Using the unnamed code with PBEsol, we search for the biaxial strain in the (001) plane giving Ti2NbWO8 (Cm) a density of 5.61 g/cm³, within 0.01 g/cm³. We can run at -0.5, 0, +0.5 and +1 % only.

First, at 0 %: 5.64 g/cm³. So far the result is too high. Given that stretching a crystal usually lowers its density, +1 % is the natural next step, and it gives 5.56 g/cm³.

The linear estimate from the last two runs is about +0.37 %. At +0.5 %, the nearest setting available, the result is 5.61 g/cm³. Since this falls within the tolerance, no further run is needed.